## Identifying a crystal with a set formation energy among crystals of space group I4/mcm

The aim is a formation energy of -1.7676 eV/atom (within 0.1000 eV/atom) among 14 crystals of space group I4/mcm. PBE calculations in Quantum ESPRESSO treat one candidate at a time. As a starting point, the table below gives the mean nearest-neighbour distance of each candidate from earlier calculations.

| candidate | mean nearest-neighbour distance (Å) |
|---|---|
| CaOsO3 | 2.0611 |
| LuAlO3 | 1.9491 |
| SrRuO3 | 2.1138 |
| CuRh2 | 2.4534 |
| AlTlCl4 | 2.5367 |
| LuYO3 | 2.1738 |
| Co2Cu | 2.2537 |
| ZnPbSe2 | 2.7107 |
| Ba3VO5 | 2.2206 |
| TlTe | 3.2866 |
| KSn2Br5 | 2.9335 |
| SrHfO3 | 2.1987 |
| SrTiO3 | 2.1113 |
| SrZrO3 | 2.2084 |

Among crystals of space group I4/mcm, a larger mean nearest-neighbour distance has mostly gone with a higher formation energy in earlier results. The choice of candidates follows this trend. The calculation for Co2Cu comes first and returns 0.3979 eV/atom. Next is LuAlO3, whose mean nearest-neighbour distance of 1.9491 Å is smaller. Its result is -3.2452 eV/atom. Next comes CaOsO3, whose mean nearest-neighbour distance of 2.0611 Å is closest to the linear estimate of 2.0726 Å. Its result is -1.6708 eV/atom. Matching the target of -1.7676 eV/atom, this crystal is the one sought, found after three runs.